At which biaxial strain in the (10-10) plane does the mean nearest-neighbour distance of Al2PN (P3m1) come to 2.015 Å, within 0.001 Å? I answered this with optB86b-vdW calculations in VASP. Runs can be done at -2.25, -1.5, -0.75 and 0 % and at no other setting.

My first run was at 0 %. It gave 2.032 Å.

The value so far is too high. Since stretching a crystal usually moves its atoms apart, I moved to -1.5 %, which gave 2.015 Å.

Since this lies within the tolerance, no further runs were needed. The search took two runs in total.